Here we look for a crystal with a maximum zone-centre phonon frequency without LO shift of 601.94 cm⁻¹, within 10.00 cm⁻¹, among 12 crystals that contain oxygen. One candidate at a time is calculated with PET-MAD-S 1.6+D3(BJ) using UPET.

To guide the choice, the table below gives the known mean atomic mass for every candidate.

<table>
<tr><th>candidate</th><th>mean atomic mass (u)</th></tr>
<tr><td>InGaZnO4 (R3m)</td><td>45</td></tr>
<tr><td>W4Se5O3 (Cm)</td><td>98</td></tr>
<tr><td>CdMoTeO6 (P-42_1m)</td><td>48</td></tr>
<tr><td>Hf2SnO6 (P-3m1)</td><td>64</td></tr>
<tr><td>Ba3WO6 (R-3)</td><td>69</td></tr>
<tr><td>Mg3WO6 (R-3)</td><td>35</td></tr>
<tr><td>BaSnO3 (cubic perovskite)</td><td>61</td></tr>
<tr><td>LiTaO3 (R3c)</td><td>47</td></tr>
<tr><td>ZrTiO4 (Cmmm)</td><td>34</td></tr>
<tr><td>CdHg3O4 (Pm)</td><td>97</td></tr>
<tr><td>Ca2ZrSnO6 (Fm-3m)</td><td>39</td></tr>
<tr><td>Al2O3 (R-3c)</td><td>20</td></tr>
</table>

Since earlier results for crystals that contain oxygen show that a higher mean atomic mass mostly comes with a lower maximum zone-centre phonon frequency without LO shift, the mean atomic mass gives us a hint about where to look. First on the list is BaSnO3, which gives a maximum zone-centre phonon frequency without LO shift of 621.84 cm⁻¹. The value lies above the target. A crystal with a higher mean atomic mass is therefore next: Hf2SnO6, whose mean atomic mass is 64 u. It gives 598.48 cm⁻¹. This is the crystal we were looking for, so the search is finished.